## Finding the biaxial strain in the (001) plane that gives TiNbSi4 (C2/m) a set density

The biaxial strain in the (001) plane is sought at which the density of TiNbSi4 (C2/m) comes to 4.729 g/cm³ (tolerance 0.020 g/cm³). Method: PBEsol in GPAW 26.7.0. The calculations can be run at -1.5, 0, +1.5 and +3 % and at no other setting.

The run at 0 % comes out at 4.883 g/cm³. The current value is too high. As stretching a crystal usually lowers its density, +1.5 % is the setting to try next. It gives 4.788 g/cm³.

The last two runs, joined by a straight line, point to about +2.4 %. At +3 %, the closest available, the result is 4.696 g/cm³. The search ends without a match. The results for +1.5 % and +3 % enclose 4.729 g/cm³, yet both miss the tolerance, +3 % being closer with 4.696 g/cm³. A straight line gives about +2.5 %.